**Finding a target minimum direct gap among films that contain gallium**

Using PBEsol in VASP, we calculate the minimum direct gap of 10 films that contain gallium one by one until one reaches 1.639 eV, within 0.080 eV. The table below lists the mean nearest-neighbour distance of each candidate, taken from earlier calculations.

```
candidate          crystal structure   film  mean nearest-neighbour distance (Å)
GaAl3N4(010)                      Cm  6.3 Å                                1.831
Al2GaP3(11-20)                  P3m1  5.8 Å                                2.339
GaSb(110)                zinc blende  8.6 Å                                2.639
Li2AlGaO4(010)                  C2/m  7.1 Å                                1.896
AlGa2P2N(100)                   Imm2  7.2 Å                                2.109
GaP(110)                 zinc blende  9.6 Å                                2.334
GaCuS2(110)                    I-42d  3.8 Å                                2.211
AlGaSbAs(11-20)                  R3m  8.3 Å                                2.494
Al2Ga2InP5(11-20)                R3m  7.8 Å                                2.353
Al2GaAs2P(11-20)                P3m1  4.0 Å                                2.351
```

For films that contain gallium, previous results suggest a simple guide: where the mean nearest-neighbour distance is larger, the minimum direct gap is mostly smaller. The candidates are picked with this in mind.

The first candidate is Li2AlGaO4(010), with a minimum direct gap of 2.676 eV.

Since the result lies above the target, we turn to a crystal with a larger mean nearest-neighbour distance. This is GaCuS2(110), at 2.211 Å, and it gives 2.242 eV.

Because this is too high, we try Al2Ga2InP5(11-20), which has a larger mean nearest-neighbour distance (2.353 Å), and obtain 1.538 eV.

Joining the last two results by a straight line, the target falls at a mean nearest-neighbour distance of roughly 2.333 Å. Among those left, GaP(110) with 2.334 Å is nearest, and its result is 1.614 eV.

This is close enough to 1.639 eV, so this crystal is the answer to the search.